The question is which of these 15 crystals that contain sulfur has an effective electron mass of 0.285 mₑ, within 0.010 mₑ. The effective electron mass is calculated with LDA (VWN) in FLEUR, one candidate at a time. The crystal structures were relaxed with PBE+D3(BJ) beforehand, and these calculations use those geometries. For each candidate, the minimum direct gap from earlier calculations is as follows.

```
candidate    structure  minimum direct gap (eV)
Zr2SeS3           P3m1                    0.932
ZrSeS             P3m1                    1.120
WSeS            P6_3mc                    1.702
MoS2          P6_3/mmc                    1.698
HfPtS4            P2/m                    0.792
Cd3Bi2S2Cl8       C2/m                    2.646
Sn3SeS5           P3m1                    1.000
Sn3Se4S2            R3                    0.743
SiSeS             P3m1                    1.338
ZrSnSe2S2         P3m1                    1.031
MoSeS           P6_3mc                    1.593
In2SeS           P-3m1                    0.332
SiSn3S8          P-3m1                    1.230
PtSnS4            C2/m                    1.164
WS2                R3m                    1.907
```

The choice follows a trend seen in earlier results for crystals that contain sulfur: those with a larger minimum direct gap mostly have a larger effective electron mass as well.

First up is SiSeS. Its effective electron mass comes out at 0.309 mₑ.

Too high. The next candidate is SiSn3S8, whose minimum direct gap is smaller at 1.230 eV, and it gives 0.482 mₑ.

This run on SiSn3S8 did not follow the expected trend, so the minimum direct gap is not the only thing that counts. The search continues. To bring the value down, the next candidate has a smaller minimum direct gap: In2SeS (0.332 eV). The result is 0.072 mₑ.

Drawing a straight line through the last two results gives a minimum direct gap of roughly 0.799 eV. The closest remaining match is HfPtS4 at 0.792 eV, with a result of 0.429 mₑ.

Linearly, the last two results point to a minimum direct gap near 0.606 eV. The next candidate is Sn3Se4S2, whose minimum direct gap of 0.743 eV is nearest, and it gives 0.278 mₑ.

With this result inside the tolerance, the search is complete after five runs.